Our question: at what biaxial strain in the (001) plane does the mean nearest-neighbour distance of Ti4CN3 (Pmmm) reach 2.1153 Å, within 0.0010 Å? We answer it with GFN1-xTB calculations in tblite 0.8.0. Runs are possible at 0, +1.5, +3 and +4.5 %, and at no other setting.

Our starting point is +1.5 %. There the value is 2.0989 Å. Physics tells us that stretching a crystal usually moves its atoms apart. The value is too low, so we step to +4.5 %. The result is 2.1146 Å. That is within the tolerance, so the search ends.